This section describes a search for the share of Lu replaced by Sc at which the calculated volume per atom of Lu2AlGaO6 (R3) equals 10.826 Å³ within 0.030 Å³. All runs used PBE as implemented in the unnamed code. Runs are available at 0, 25, 50, 75 and 100 % and at no other settings.

A calculation at 0 % gives a value of 11.053 Å³. Since the first run was made at an extreme setting and the value obtained was too high, the remaining settings all lie on one side. Of these, 25 % is the next, and it gives 10.954 Å³. From the last two runs, a linear estimate puts the target at approximately 57 %. At 50 %, the closest available setting, the value is 10.835 Å³. This lies within the tolerance, and the search ends here.